Task: find the thickness of a film with (110) faces at which PbSe (rock salt) has a mean nearest-neighbour distance of 2.8535 Å, within 0.0050 Å. The runs use PBEsol in the unnamed plane-wave code. Runs are possible only at 4.4, 8.7, 13.1 and 17.5 Å.

The calculation at 13.1 Å comes first. It gives 2.8845 Å.

Too high. One point cannot show the direction. We try 17.5 Å and get 2.9089 Å.

That step went the wrong way. A run at 4.4 Å, on the other side, gives 2.8172 Å.

One result at 4.4 Å and one at 13.1 Å lie on either side of the target. So we run at 8.7 Å. The result is 2.8544 Å.

The result is close enough to 2.8535 Å. The search ends after four runs.

The runs are collected in the following table, in the order they were made.

| thickness (Å) | mean nearest-neighbour distance (Å) |
|---|---|
| 13.1 | 2.8845 |
| 17.5 | 2.9089 |
| 4.4 | 2.8172 |
| 8.7 | 2.8544 |